**Adjusting biaxial strain in the (001) plane to reach a target maximum atomic spin moment for ZrNbCrN3 (Imm2)**

This section describes a search for the biaxial strain in the (001) plane at which the calculated maximum atomic spin moment of ZrNbCrN3 (Imm2) equals 1.940 μB within 0.004 μB. All runs used PBEsol as implemented in Quantum ESPRESSO. Runs are available at -2.25, -1.5, -0.75 and 0 % and at no other settings.

The first run, at −1.5 %, gives 1.970 μB. As the result lies above the target and one point alone does not show which way to proceed, we tried −2.25 % next, obtaining 1.939 μB. This meets the target within the tolerance, and the search is therefore complete.